This memo tracks a search through 9 crystals that contain barium for a maximum zone-centre phonon frequency without LO shift of 190 cm⁻¹, within 20 cm⁻¹. Each candidate is run separately with PBEsol in Quantum ESPRESSO 7.5. Earlier calculations give the following mean nearest-neighbour distance for each candidate.

```
candidate  structure  mean nearest-neighbour distance (Å)
Ba2SO           R-3m                               2.8967
Ba2CdWO6       Fm-3m                               2.1609
BaS        NiAs type                               3.1800
BaSrO2        P4/mmm                               2.6685
BaScGeH        P-6m2                               2.5067
Ba2SnO4       I4/mmm                               2.2269
Ba2YNbO6       Fm-3m                               2.2099
BaPd2Sb2      P4/mmm                               2.8718
BaI2            Pnma                               3.4716
```

Among crystals that contain barium, those with a larger mean nearest-neighbour distance mostly have a lower maximum zone-centre phonon frequency without LO shift, judging by earlier results. That shapes which candidate we try.

Our first run is on Ba2SnO4, which gives 602 cm⁻¹. Since the value is too high, we try BaPd2Sb2, which has a larger mean nearest-neighbour distance of 2.8718 Å. Result: 190 cm⁻¹. This crystal fits the requirement, which wraps up the search after two runs.